## Strain along [001] under uniaxial stress and the volume per atom of W5Mo2C7 (Cm): locating a target value

We want the volume per atom of W5Mo2C7 (Cm) to be 10.411 Å³, within 0.010 Å³. The question is which strain along [001] under uniaxial stress gives this. Calculations with PET-OMAD-S in UPET answer it. Calculations are available only at 0, +1.2, +2.4 and +3.6 %.

We start at 0 %. The result is 10.277 Å³.

We have a value that is too low. It is known that stretching a crystal usually gives it more volume. This points to +2.4 % as the next setting. That run gives 10.417 Å³.

With 10.417 Å³, the run at +2.4 % meets the target. The search is over after two runs.